Calculations with PBE in VASP 6.6.1 are used to find the biaxial strain in the (001) plane at which Ba2CaTi3O9 (P4/mmm) attains a density of 5.177 g/cm³, to within 0.007 g/cm³. Runs can be carried out at 0, +0.5, +1 and +1.5 %, and at no other setting.

Starting at +1.5 %, the calculation returns 5.164 g/cm³. It is known that stretching a crystal usually lowers its density. As the result so far is too low, the search moves to +0.5 %, where the value is 5.234 g/cm³. The runs at +0.5 % and +1.5 % enclose the target. An intermediate setting, +1 %, gives 5.199 g/cm³. The search concludes without success. The target of 5.177 g/cm³ lies between the values for the adjacent settings +1 % and +1.5 %, and both miss it by more than the tolerance. The closer value, 5.164 g/cm³, belongs to +1.5 %. A linear estimate puts the required setting at about +1.31 %.